Screening crystals of the CsCl type for a target density

Among 10 crystals of the CsCl type, one with a density of 8.286 g/cm³, within 0.400 g/cm³, is sought. Candidates are calculated one at a time with SCAN in VASP.

Each candidate's mean atomic mass is known beforehand and listed below.

\begin{tabular}{lr}
\hline
candidate & mean atomic mass (u) \\
\hline
AgF & 63 \\
TiRh & 75 \\
AlIn & 71 \\
TiCo & 53 \\
NaAu & 110 \\
ZrRh & 97 \\
TaW & 182 \\
CoPt & 127 \\
NbV & 72 \\
VCr & 51 \\
\hline
\end{tabular}

Among crystals of the CsCl type, those with a higher mean atomic mass have mostly had a higher density in earlier results, and the choice of candidates follows this.

1. The first candidate is CoPt, with a density of 15.604 g/cm³.
2. Since the value is too high, the search moves to a lower mean atomic mass: VCr (51 u), giving 7.136 g/cm³.
3. The last two results, joined by a straight line, reach the target at a mean atomic mass of about 61 u. Of the remaining crystals, AgF with 63 u is closest. It gives 8.068 g/cm³.

With the result inside the tolerance of the target, this crystal is the one sought. The search took three runs.